Among 11 crystals that contain hafnium, we looked for one with an electron–phonon coupling constant of 0.369, within 0.010. The electron–phonon coupling constant was calculated with PBEsol in the unnamed plane-wave code, candidate by candidate. Earlier calculations gave the Drude plasma energy of each candidate. The table lists them.

| candidate | Drude plasma energy (eV) |
|---|---|
| ScHfN2 (R-3m) | 6.8 |
| Hf2TiC2N (P3m1) | 5.0 |
| Hf2Cu (I4/mmm) | 3.7 |
| Hf2TaC3 (P-3m1) | 5.2 |
| Hf2InC (R3m) | 3.9 |
| Hf2TiC3 (I4/mmm) | 3.2 |
| Hf2TaC2N (P-3m1) | 5.9 |
| HfNbN (P4/nmm) | 4.8 |
| HfTaSi (Ima2) | 4.0 |
| HfWC2 (P-3m1) | 4.0 |
| HfTiCN (R3m) | 6.2 |

The choice followed earlier results for crystals that contain hafnium. In these, the electron–phonon coupling constant was mostly larger where the Drude plasma energy was higher.

A first calculation on Hf2Cu gave an electron–phonon coupling constant of 0.291. That was too low. So a crystal with a higher Drude plasma energy came next: HfTaSi, with 4.0 eV. It gave 0.375. This was the one. It met the target of 0.369, and the search ended after two runs.